At what biaxial strain in the (0001) plane does the in-plane stress of AlN (wurtzite) come to 7.736 GPa? A result within 0.900 GPa is accepted, and each run is made with PET-OMAD-S in UPET. The settings at which a calculation may be performed are restricted to -2, -1, +1 and +2 %.

At −1 %, the calculation yields −4.721 GPa. The next setting is fixed by the observation that more stretching needs more tensile stress. As the present value is too low, the run is made at +2 %. It gives 8.040 GPa. This is within the tolerance, and the search is ended.